The task is to find the shear strain between [1-100] and [11-20] giving SiC (wurtzite) a minimum direct gap of 4.352 eV, to within 0.009 eV. Runs are done with r2SCAN in the unnamed code. At present, runs can be done only at 0, +1.5, +3 and +4.5 %.

Starting at 0 % gives 4.476 eV.

Result of the first run: too high, at the end of the range of settings. The search therefore continues on the one remaining side, with +3 %, which gives 4.355 eV.

The result meets the target of 4.352 eV within tolerance, and the search is complete.